Which of 10 crystals of space group R3m that contain antimony has a volume per atom of 21.5 Å³, within 0.5 Å³? To answer this, we calculate the volume per atom with r2SCAN in VASP 6.6.1, one candidate at a time.

Each candidate's mean atomic mass is known in advance. The values are as follows.

| candidate | mean atomic mass (u) |
|---|---|
| InBSbAs | 80.58 |
| AlCdSbSe | 85.03 |
| AlGa2InSb4 | 96.04 |
| GaBSbAs | 69.30 |
| Ga2In3Sb4As | 104.59 |
| B2SbN | 39.35 |
| Ga4InSb5 | 100.25 |
| In2SbP | 95.59 |
| Al4SbAs3 | 56.81 |
| InB3Sb2P2 | 56.59 |

Since earlier results for crystals of space group R3m that contain antimony show that a higher mean atomic mass mostly goes with a larger volume per atom, we can use the mean atomic mass to guide the choice. First we calculate AlCdSbSe and obtain 29.1 Å³. This is above the target. A lower mean atomic mass should help. Al4SbAs3 has a mean atomic mass of 56.81 u, and its result is 24.4 Å³. Joining the last two results with a straight line points to a mean atomic mass near 39.40 u. The closest remaining candidate is B2SbN, at 39.35 u, which yields 12.2 Å³. A linear estimate from the two most recent results suggests a mean atomic mass of roughly 52.66 u. The closest candidate left is InB3Sb2P2, at 56.59 u, which yields 18.2 Å³. After four runs, it is worth taking stock. The rule behind the search, together with the values computed so far, places the wanted mean atomic mass between 56.59 u and 56.81 u. None of the candidates left to try has a value in that interval, so the search stops at this point. Of the crystals computed, Al4SbAs3 came closest, at 24.4 Å³.